**Adjusting strain along [110] under uniaxial stress to reach a chosen volume per atom in BaSn2PbO6 (P4/mmm)**

I wanted to find the strain along [110] under uniaxial stress at which the volume per atom of BaSn2PbO6 (P4/mmm) reaches 13.90 Å³, within 0.01 Å³, using PBEsol calculations in Quantum ESPRESSO. Only the settings -1.6, -0.8, 0, +0.8 and +1.6 % are open to me for calculations.

At +0.8 %, the first result was 13.85 Å³. So far the result is too low. It is known that stretching a crystal usually gives it more volume. On that basis I continued with +1.6 %, which gave 13.90 Å³. The result lies within the tolerance of the target, so no further runs are needed.